The search covers 9 crystals with the fcc structure. The goal is an elastic constant C44 of 139.70 GPa, within 7.00 GPa. Each candidate is calculated in turn with vdW-DF-cx in VASP 6.6.1.

The mean nearest-neighbour distance of each candidate is known from earlier calculations. The table lists it.

\begin{tabular}{lr}
\hline
candidate & mean nearest-neighbour distance (Å) \\
\hline
In & 3.3244 \\
Ni & 2.4542 \\
Al & 2.8489 \\
Cu & 2.5330 \\
Co & 2.4525 \\
Pd & 2.7446 \\
Rh & 2.6760 \\
Ir & 2.7191 \\
Pt & 2.7787 \\
\hline
\end{tabular}

Earlier results on crystals with the fcc structure give a trend. Where the mean nearest-neighbour distance is larger, the elastic constant C44 is mostly lower. The choice of candidate follows it.

The search starts with Pt, whose elastic constant C44 is 75.49 GPa.

The value is too low. So the next pick is Cu, whose mean nearest-neighbour distance is smaller, at 2.5330 Å. It gives 87.93 GPa.

The result lies below the target. Next is Co, with a smaller mean nearest-neighbour distance of 2.4525 Å. It gives 159.91 GPa.

A straight line through the last two results reaches the target at a mean nearest-neighbour distance near 2.4751 Å. The closest candidate still left is Ni (2.4542 Å), which gives 141.94 GPa.

This crystal matches the target. The search ends after four runs.